The aim is to find the strain along [1-100] under uniaxial stress at which the minimum direct gap of AlN (wurtzite) reaches 4.838 eV, within 0.010 eV, using r2SCAN calculations in VASP. We can run the calculations at -1.2, 0, +1.2 and +2.4 %, and at no other settings.

A first run at 0 % comes out at 4.938 eV.

That is too high, and one run does not show which way to go, so a second run follows at +2.4 %. It gives 4.738 eV.

The linear estimate through the last two points is about +1.2 %. At +1.2 %, the nearest setting available, the result is 4.841 eV.

That is close enough to 4.838 eV, and the search stops after three runs.